### Tuning the density of Al8Ni5Cu2Ir (Cmmm) by biaxial strain in the (001) plane

Which biaxial strain in the (001) plane gives Al8Ni5Cu2Ir (Cmmm) a density of 6.77 g/cm³, to within 0.01 g/cm³? Calculations with SevenNet-l3i5 in SevenNet are used to find out. Consider only -1, 0, +1 and +2 %, since runs at any other setting are not possible here.

We begin at 0 % and obtain 6.84 g/cm³.

With the value too high, the next setting is chosen on the side indicated by the fact that stretching a crystal usually lowers its density. This is +1 %, and the result is 6.77 g/cm³.

This lies within the tolerance, and the search ends.